Which of the crystals of space group P3m1 that contain arsenic has the wanted maximum zone-centre phonon frequency without LO shift

To find a crystal with a maximum zone-centre phonon frequency without LO shift of 537.42 cm⁻¹, within 10.00 cm⁻¹, among 12 crystals of space group P3m1 that contain arsenic, we calculate the maximum zone-centre phonon frequency without LO shift of the candidates one by one, with SevenNet-0 in SevenNet. From earlier calculations we already know the bulk modulus of every candidate. They are collected here.

```
candidate,bulk modulus (GPa)
GaInAsN,65.0
Al4SbAs2P,65.5
Al2SbAs,55.8
Al2Ga4AsN5,110.0
Cd2AsBr,14.3
Al3GaSb2As2,52.1
AlGa5As5P,62.6
Al2GaBAs4,67.4
Al3Sb2As,53.3
AlGa2SbAs2,52.8
GaIn2As2P,49.9
GaIn2Sb2As,38.8
```

Among crystals of space group P3m1 that contain arsenic, a higher bulk modulus has mostly gone with a higher maximum zone-centre phonon frequency without LO shift in earlier results. We use this to decide which candidate to try. For Al4SbAs2P, the first candidate, the maximum zone-centre phonon frequency without LO shift is 411.08 cm⁻¹. That is too low, so we turn to a crystal with a higher bulk modulus: Al2GaBAs4, whose bulk modulus is 67.4 GPa. It gives 538.75 cm⁻¹. This crystal satisfies the requirement, and we can stop after two runs.